The lattice parameter c of AlGaCO (P3m1) as a function of pressure: locating a target value

Our question concerns AlGaCO (P3m1): which pressure yields a lattice parameter c of 4.91 Å within 0.01 Å? We proceed by running PBEsol calculations in Quantum ESPRESSO. Since calculations could be done at 0, 5, 10, 15 and 20 GPa only, the question must be answered among these values.

At 0 GPa, the starting point, the result is 5.09 Å. 10 GPa is the next choice: the value is too high, and pressure usually shortens the lattice parameters. It yields 4.97 Å. A straight line through the last two runs reaches the target at about 15.0 GPa. The nearest available setting is 15 GPa, which gives 4.91 Å. We have thus reached 4.91 Å within the tolerance, and the search finishes here.

The complete sequence of runs is set out in the following table.

```
pressure (GPa),c (Å)
0,5.09
10,4.97
15,4.91
```